Problem: find the biaxial strain in the (001) plane for which the in-plane stress of Al5GaAs2P4 (Cm) is -2.99 GPa, within 0.30 GPa. Method: calculations with PBEsol, carried out in VASP 6.6.1. Only the settings -2, -1, +1 and +2 % are available for the runs, so the answer has to be one of these.

The first run, at -1 %, gives -1.47 GPa.
It is known that more stretching needs more tensile stress. Since the value so far is too high, this points the search toward -2 %, and that setting gives -3.03 GPa.
The search is therefore complete after two runs, with the result within the tolerance.
The exact value of -2.99 GPa would lie at about -1.97 %, by interpolation between the runs.